## A search over strain along [110] under uniaxial stress for a chosen uniaxial stress of SrCaRu2O6 (I-42m)

For SrCaRu2O6 (I-42m), the question was at which strain along [110] under uniaxial stress its uniaxial stress would equal -7.6 GPa, to within 0.6 GPa. Runs with PET-OMat-S in UPET were made to answer it. Runs could be performed only at -3, -1.5, +1.5 and +3 %.

A first run was made at -1.5 % and gave -3.8 GPa. At this stage the result was too high. It is known that more stretching needs more tensile stress, so the search moved to -3 %. There the value was -7.7 GPa.

The result lay within the tolerance of the target, so the search for -7.6 GPa was complete after two runs. According to an interpolation between the runs, exactly -7.6 GPa corresponded to about -2.96 %.